**Adjusting pressure to obtain a given band gap for AuCl3 (P2_1/c)**

At which pressure does the band gap of AuCl3 (P2_1/c) come to 1.018 eV, within 0.002 eV? I settle this with rev-vdW-DF2 calculations in VASP. I can run the calculations only at the following settings: 0, 2, 4 and 8 GPa.

I begin with a run at 4 GPa and obtain 1.007 eV. This is too low. With only one run, I cannot tell which way to go, so I try 8 GPa next. It gives 0.872 eV. That was the wrong direction. Next I take 0 GPa, on the other side, with a result of 1.024 eV. The results at 0 GPa and 4 GPa bracket the target. Next I take 2 GPa, between the two, with a result of 1.019 eV. This is close enough to 1.018 eV, so no further run is needed. Interpolating between the runs, I would expect exactly 1.018 eV at about 2.17 GPa.